Search over pressure for a target lattice parameter c of Fe2Ni5Ir (I4/mmm)

To find the pressure giving Fe2Ni5Ir (I4/mmm) a lattice parameter c of 7.22 Å (tolerance 0.01 Å), a series of SevenNet-0 calculations was run in SevenNet. Only the settings 0, 4, 8 and 16 GPa can be run.

The search starts at 0 GPa, with a result of 7.29 Å. Given that the present value is too high and that pressure usually shortens the lattice parameters, the appropriate next setting is 8 GPa. It gives 7.19 Å.

The linear estimate is 5.6 GPa. The next run is therefore at 4 GPa, and it gives 7.22 Å. This meets the target of 7.22 Å within the tolerance, and the search stops here.